Using the unnamed code with r2SCAN+D3(BJ)-ATM, candidates from 11 crystals of space group I4/mcm are calculated one by one until the band gap matches 2.745 eV within 0.200 eV. The table below lists the volume per atom of every candidate, taken from earlier calculations.

| candidate | volume per atom (Å³) |
|---|---|
| Th2In | 30.41 |
| Th2Al | 27.84 |
| SrZrO3 | 13.83 |
| KBa4Sb3O | 36.07 |
| CaTiO3 | 11.10 |
| BaZrO3 | 14.78 |
| Th2Ag | 27.65 |
| SrTiO3 | 11.84 |
| KBa4P3O | 29.12 |
| KBa4Bi3O | 37.68 |
| Th2Tl | 30.85 |

In earlier results for crystals of space group I4/mcm, crystals with a larger volume per atom mostly show a smaller band gap. That is the rule used here to select candidates.

Starting with SrTiO3, the result is 2.330 eV.

Too low. A smaller volume per atom is needed, so CaTiO3 (11.10 Å³) is next, giving 2.762 eV.

The search among the candidates therefore ends with this crystal, whose result lies within the tolerance.